### Choice of biaxial strain in the (001) plane for a target density of Li2GaRh (F-43m)

Target: a density of 6.074 g/cm³ for Li2GaRh (F-43m), within 0.010 g/cm³. The biaxial strain in the (001) plane is varied, and each run is calculated with PBEsol in VASP. Calculations are available only at -2.4, -1.2, 0, +1.2 and +2.4 %.

Starting at 0 %, the result is 5.988 g/cm³. The value so far is too low. Since stretching a crystal usually lowers its density, the next setting is -2.4 %, which gives 6.077 g/cm³. This lies within the tolerance, and the search is complete.